Which of the films that contain gallium has the wanted ionisation energy

Sought is a crystal among 15 films that contain gallium whose ionisation energy lies within 0.090 eV of 5.827 eV. Calculations use PBE in CP2K, one candidate after another.

Given data: the band gap of every candidate, taken from earlier calculations.

| candidate | crystal structure | film | band gap (eV) |
|---|---|---|---|
| AlGa4P5(100) | Imm2 | 3.9 Å | 2.06 |
| GaInAsP(11-20) | P3m1 | 8.1 Å | 1.30 |
| Al3Ga2Sb5(11-20) | R3m | 4.4 Å | 1.28 |
| ScGaO3(100) | C2/m | 19.0 Å | 3.35 |
| Al2GaSb3(11-20) | P3m1 | 8.8 Å | 0.78 |
| AgGaS2(110) | I-42d | 4.1 Å | 2.47 |
| GaInBiAs(11-20) | R3m | 8.9 Å | 0.53 |
| ScGaIn2N4(010) | – | 9 Å, Ga at the surface | 0.15 |
| ScAlGaN3(010) | Imm2 | 8.8 Å | 1.96 |
| Sc2GaN3(010) | Immm | 4.5 Å | 1.37 |
| AlGaInAs3(010) | Imm2 | 6.2 Å | 0.32 |
| AlGaO3(11-20) | R-3 | 4.9 Å | 1.96 |
| Ga2SbAs(11-20) | R3m | 8.5 Å | 0.78 |
| AlGaAsN(11-20) | P3m1 | 7.0 Å | 0.87 |
| AlGaSe3(010) | Cc | 10.3 Å | 1.70 |

To choose the next candidate, use the trend seen earlier for films that contain gallium: those with a larger band gap mostly have a higher ionisation energy. For ScGaO3(100), the first candidate, the calculation gives 6.563 eV. Too high. Next is AgGaS2(110), chosen for its smaller band gap of 2.47 eV, and it gives 6.235 eV. A straight line through the last two results puts the target at a band gap of about 1.38 eV. Of the crystals left, Sc2GaN3(010) comes nearest (1.37 eV) and gives 4.044 eV. The straight line through the last two points meets the target at a band gap near 2.27 eV. The candidate closest to this is AlGa4P5(100) (2.06 eV): 5.869 eV. That matches the target of 5.827 eV, and the search stops after four runs.